## Search of crystals that contain germanium for a wanted longitudinal speed of sound

A crystal with a longitudinal speed of sound of 8.780 km/s, within 0.100 km/s, was sought among 11 crystals that contain germanium. The longitudinal speed of sound was calculated for one candidate after another with rigid-ion Morse in LAMMPS 22 Jul 2025.

Earlier calculations have already provided the volume per atom of every candidate. These values are listed here:

| candidate | volume per atom (Å³) |
|---|---|
| SiGeSn2O8 (P2_1) | 10.351 |
| ZrSi2GeO8 (C2/m) | 9.640 |
| SiGe2SnO8 (Cmmm) | 9.743 |
| Zn4SiGeSn2O12 (R3) | 10.040 |
| Sr2SiGeO6 (P4/mmm) | 10.831 |
| Mg2GeO4 (P-3m1) | 11.402 |
| Ba4Si3GeO12 (P1) | 16.760 |
| SrCaGe2O6 (P4/mmm) | 10.869 |
| Mg4SiGeO8 (I-4) | 12.006 |
| CaGeO3 (cubic perovskite) | 10.518 |
| Ti2SiGeO8 (Immm) | 9.657 |

Among crystals that contain germanium, earlier results indicate that the longitudinal speed of sound is mostly lower where the volume per atom is larger. This served as a guide in the search. A value of 8.261 km/s was obtained for SiGeSn2O8, the first candidate. Too low a result was obtained, and the next candidate, SiGe2SnO8, was picked for its smaller volume per atom of 9.743 Å³. Its result is 8.819 km/s. This lies within the tolerance, and the search was stopped after two runs, with this crystal as the result.